The aim is to find the biaxial strain in the (001) plane at which the band gap of CsCaF3 (cubic perovskite) equals 6.77 eV to within 0.02 eV. Calculations were performed with PBE in GPAW 26.7.0. Within this data set, the setting takes the values 0, +1, +2 and +3 % only.

At 0 %, the first calculation yields 6.91 eV. A value that is too high at the very end of the range leaves only the settings on one side to be tried, and the search accordingly moved to +2 %, where the result was 6.71 eV. A linear estimate based on the last two runs gives about +1.4 %. Of the available settings, +1 % is closest. It yields 6.81 eV. The results at the neighbouring settings +1 % and +2 % enclose the target of 6.77 eV, and both miss it by more than the tolerance. The closest value, 6.81 eV, belongs to +1 %. Linear interpolation places the target near +1.4 %.